For TiWO4 (Cmmm), at which biaxial strain in the (010) plane does the density come to 7.532 g/cm³ within 0.020 g/cm³? This is settled by revPBE calculations in SIESTA 5.4.2. Runs can only be done at -2, -1, 0, +1 and +2 %. Nothing in between is available.

First run at 0 %: 7.303 g/cm³. Current result too low. Physically, stretching a crystal usually lowers its density. That points towards -2 %, which returns 7.543 g/cm³. That is within the tolerance of the target, so the search stops here after two runs. If one interpolates between the runs, the setting for exactly 7.532 g/cm³ comes out near -1.91 %.